# Adjusting share of O replaced by P to reach a chosen distance to the site's neighbours in HfSiO4 (Cmmm)

Which share of O replaced by P brings the distance to the site's neighbours of HfSiO4 (Cmmm) to 1.752 Å, within 0.030 Å? Calculations with PBEsol, done in the unnamed plane-wave code, settle this. Only the settings 0, 6.25, 12.5 and 25 % can be computed.

The first run, at 6.25 %, gives 2.049 Å. The result lies above the target. A second run at 25 % is needed to find the direction. It gives 2.341 Å. The value moved away from the target. So the next run goes the other way, to 0 %. It gives 1.767 Å. The target 1.752 Å is met within the tolerance. The search ends here.